A crystal with the wanted density among crystals of space group Pmm2

Which of the 14 crystals of space group Pmm2 has a density of 12.513 g/cm³, give or take 0.300 g/cm³? I checked one candidate at a time with PBEsol calculations in VASP 6.6.1.

The table gives the mean atomic mass, known beforehand, for each candidate.

<table>
<tr><th>candidate</th><th>mean atomic mass (u)</th></tr>
<tr><td>Al6Co2Ni2CuPt</td><td>54.65</td></tr>
<tr><td>Fe3Co4Pd4Pt</td><td>85.34</td></tr>
<tr><td>RbNaLi2Cl6</td><td>33.50</td></tr>
<tr><td>MgNbPBr</td><td>57.02</td></tr>
<tr><td>Al3BSb4</td><td>72.35</td></tr>
<tr><td>Si3Ge2SnC2</td><td>46.53</td></tr>
<tr><td>Nb2CN</td><td>52.96</td></tr>
<tr><td>WGeO5</td><td>48.07</td></tr>
<tr><td>TaW3Si3Ge</td><td>111.17</td></tr>
<tr><td>HfW2SiO10</td><td>52.45</td></tr>
<tr><td>Cu3Au</td><td>96.90</td></tr>
<tr><td>AlGa3Sb2As2</td><td>78.69</td></tr>
<tr><td>PdIrSi2</td><td>88.70</td></tr>
<tr><td>HfTiMo2N4</td><td>59.29</td></tr>
</table>

The guide here was a trend from earlier results for crystals of space group Pmm2, in which a higher mean atomic mass mostly comes with a higher density.

First up was HfTiMo2N4, with a result of 9.855 g/cm³. With the result too low, AlGa3Sb2As2 came next because of its higher mean atomic mass (78.69 u). It gave 5.084 g/cm³. The result for AlGa3Sb2As2 moved away from the target, against the rule of thumb, so the mean atomic mass is clearly not all that counts. To bring the value up, I chose Cu3Au, with a higher mean atomic mass of 96.90 u, and it gave 12.415 g/cm³. That puts it within the tolerance, so I stopped the search with this crystal.